Which of 12 crystals that contain titanium had a band gap of 4.01 eV, within 0.20 eV? The band gap was calculated for one candidate at a time with AM05 in ABINIT. All crystal structures had been relaxed beforehand using PBE.

Each candidate's mean atomic mass was already available and is listed below.

```
candidate,structure,mean atomic mass (u)
BaCaTi2O6,P4/mmm,36.9
TiSiO4,C2,23.3
TiNbC2,P-6m2,41.2
Ti2PBr,P-6m2,51.7
CaTi2SnO6,P4/mmm,35.1
TiCu2Ag,Heusler,70.7
TiSiC2,P3m1,25.0
ZrTiSi2O8,P1,26.9
SrTiO3,cubic perovskite,36.7
TiO2,P3_221,26.6
BaSrTi2O6,Fm-3m,41.7
TiGeO3,cubic perovskite,33.7
```

The choice of candidates drew on a pattern seen earlier in crystals that contain titanium: where the mean atomic mass was higher, the band gap was mostly smaller.

The search began with BaSrTi2O6, which gave 1.73 eV.

With the result too low, the next pick was TiSiO4, whose mean atomic mass was lower at 23.3 u. It gave 3.83 eV.

With that result, the search had found its crystal after two runs.